We want the biaxial strain in the (001) plane at which SiGe (Imm2) has a strain normal to the plane of -1.6 %, to within 0.2 %. The runs use SevenNet-0 in SevenNet. The available settings are -2, -1, +1 and +2 %. There are no runs at any other setting.

At -2 %, the result is 1.8 %.

The value so far is too high. Since a crystal that is stretched in a plane usually gets thinner across it, the next setting to try is -1 %, on the side that this points to. It gives 0.9 %.

Draw a straight line through the last two points: it hits the target near +1.8 %. We take +2 %, the closest setting, and get -1.6 %.

+2 % gives -1.6 %, which meets the target of -1.6 %. That took three runs.